# How the lattice parameter a of ZrAgGe2 (P4/nmm) responds to share of Ge replaced by Si

At which share of Ge replaced by Si does ZrAgGe2 (P4/nmm) have a lattice parameter a of 3.837 Å, to within 0.005 Å? We address this with PBEsol calculations in VASP 6.6.1. Only the settings 0, 37.5, 62.5, 75 and 100 % were available for the runs.

The first run, at 75 %, gives 3.793 Å. The value is too low. A single run cannot show the trend, so we also run at 100 %. That gives 3.772 Å.

Fitting a straight line to the last two runs points to about 23 %. We take 37.5 % as the nearest option. The result is 3.823 Å. The target has not yet been reached in this direction. We go on to 0 %. The result is 3.847 Å. No setting meets the target of 3.837 Å. The neighbouring settings 0 % and 37.5 % give results on either side of it, but neither lies within the tolerance. The closer of the two is 0 %, with 3.847 Å. A straight line between the two results reaches the target at about 16 %.